This protocol describes a search for the thickness of a film with (100) faces at which the net spin moment per atom of MgMnGe (P4/nmm) equals 0.91 μB within 0.02 μB. All runs use PBE in GPAW. The runs can only be carried out at the following settings: 3.9, 5.8, 7.8 and 9.7 Å.

The first run, at 9.7 Å, gives 0.80 μB.

Because the opening run was made at an extreme setting and already gave a value that is too low, the search can only move in one direction. We continue with 5.8 Å, which yields 0.91 μB.

The target is reached within the tolerance after two runs, and the search is complete.